**Which pressure gives GaInSeS (P-6m2) the wanted lattice parameter c**

The aim is to find the pressure at which GaInSeS (P-6m2) has a lattice parameter c of 15.48 Å, to within 0.04 Å. Calculations use PBE+D3(BJ) in CP2K 2026.2. We can run the calculation at 0, 2, 4 and 6 GPa, but not at any other setting.

We start at 0 GPa and obtain 16.17 Å. So far the result is too high. It is known that pressure usually shortens the lattice parameters. This points to 2 GPa as the next setting, which yields 15.71 Å. Right direction, not far enough: we move on to 6 GPa and obtain 15.33 Å. Drawing a straight line through the last two points gives about 4.4 GPa. The nearest setting we can use, 4 GPa, yields 15.50 Å. The result is close enough to 15.48 Å, and no further runs are needed.